We want to find the strain along [010] under uniaxial stress at which Ga3AlN4 (Pm) has a density of 5.414 g/cm³, allowing a tolerance of 0.005 g/cm³. The calculations use PBEsol in VASP. We were able to run the calculations at -1.2, 0, +1.2 and +2.4 %, and at no other settings.

A first calculation at 0 % gives a value of 5.446 g/cm³. With the value too high, the choice of the next setting follows from the fact that stretching a crystal usually lowers its density. Accordingly, +2.4 % is tried next, and it yields 5.382 g/cm³. Based on a linear estimate through the last two runs, the target should lie at about +1.2 %. At +1.2 %, the nearest available setting, the result is 5.413 g/cm³. This is within the tolerance of the target, so the search ends here.